There are 9 crystals that contain silver to choose from. We want one whose band gap is 0.77 eV, within 0.05 eV, and we calculate one candidate at a time with WC in FLEUR. The atomic positions and cell shapes had already been relaxed with HSE06. The present calculations start from those structures. Each candidate comes with a known mean atomic mass, as listed here.

```
candidate	mean atomic mass (u)
AlAgSe2 (I-42d)	73.2
LiAl2AgSe4 (I-4)	60.6
Sc2CuAgS4 (P222_1)	48.7
Al2AgAuS4 (I-4)	60.9
CuAgHgSiSe4 (I-4)	89.5
ScAgS2 (I-42d)	54.2
AlAgS2 (P3m1)	49.7
AgNbO3 (P4mm)	49.8
LiAl2AgS4 (I-4)	37.1
```

Earlier results for crystals that contain silver show that those with a higher mean atomic mass mostly have a smaller band gap. We use this to guide the choice.

First in line is Al2AgAuS4. The calculated band gap is 1.22 eV.

We are above the target, so the next crystal should have a higher mean atomic mass. AlAgSe2 fits, with 73.2 u, and gives 1.09 eV.

The value is above the target. We therefore choose CuAgHgSiSe4, which has a higher mean atomic mass of 89.5 u, and obtain 0.00 eV.

No crystal turned up this time. Taken together, the results and the search rule point to a mean atomic mass between 73.2 u and 89.5 u. Yet every candidate still untried lies outside that interval. So the search closes here, and the best result remains that of AlAgSe2, with 1.09 eV.